## Finding the strain along [010] under uniaxial stress that gives Si5GeN8 (Pm) a target transverse strain

We want to find the strain along [010] under uniaxial stress at which Si5GeN8 (Pm) has a transverse strain of -0.29 %, give or take 0.06 %. The runs use PET-OMAD-S in UPET. You can choose from -3, -1.5, +1.5 and +3 %. Other settings cannot be run.

Our first setting is +3 %, which gives -0.60 %. The result so far is too low. Since a crystal that is stretched in one direction usually shrinks across it, the next run moves to +1.5 %, which gives -0.30 %. Since the value is within the tolerance, the workflow stops at this point.